**A search among crystals of four elements for a given minimum direct gap**

Which of 9 crystals of four elements reaches a minimum direct gap of 4.17 eV, within 0.10 eV? Each candidate is calculated in turn with LDA in GPAW 26.7.0. The calculations start from structures relaxed earlier with r2SCAN.

For all candidates, the mean atomic mass is known in advance:

```
candidate              mean atomic mass (u)
Li2MgC2O6 (R-3)                        14.4
Ba3ZrTi2O9 (Pmm2)                      49.5
Ba3SrNb2O9 (P6_3/mmc)                  55.3
LuAl2GaO6 (R3)                         39.5
Mg2TiGeO6 (Cc)                         26.5
Ge2Sb2Te4S (Cm)                       103.5
BaSrZr2O6 (Cmmm)                       50.3
KScSiO4 (P6_3)                         25.2
Sc6AlGaN8 (C2)                         29.9
```

Among crystals of four elements, a higher mean atomic mass has mostly come with a smaller minimum direct gap in earlier results, which guides the selection.

1. The first candidate is Li2MgC2O6, with a minimum direct gap of 5.15 eV.
2. Too high. Moving to a higher mean atomic mass, the next candidate is Sc6AlGaN8 (29.9 u), which gives 0.46 eV.
3. A linear estimate from the last two results places the target near a mean atomic mass of 17.6 u. The closest remaining candidate is KScSiO4 (25.2 u), which gives 4.16 eV.

This crystal is therefore the one sought, found after three runs.